# Finding the strain along [010] under uniaxial stress that gives HfTiO4 (C2/m) a target minimum direct gap

This page tracks a search for the strain along [010] under uniaxial stress that brings the minimum direct gap of HfTiO4 (C2/m) to 3.17 eV within 0.01 eV, with each run done in GPAW at the PBEsol level. The settings open to us are -3, -1.5, 0, +1.5 and +3 %, and no runs are possible in between.

At 0 %, the first calculation yields 3.00 eV. That is below the target. To see which way the value moves, we also ran at +1.5 % and obtained 2.97 eV. Since the last step took us further from the target, the next run is at −1.5 %, on the opposite side, and gives 3.06 eV. Since the last run approached the target without reaching it, we move on to −3 % and obtain 3.17 eV. With that, the result sits within the tolerance of the target, and the search closes after four runs.

The table below lists every run described above, in the order they were carried out.

```
strain (%)  minimum direct gap (eV)
0                              3.00
1.5                            2.97
−1.5                           3.06
−3                             3.17
```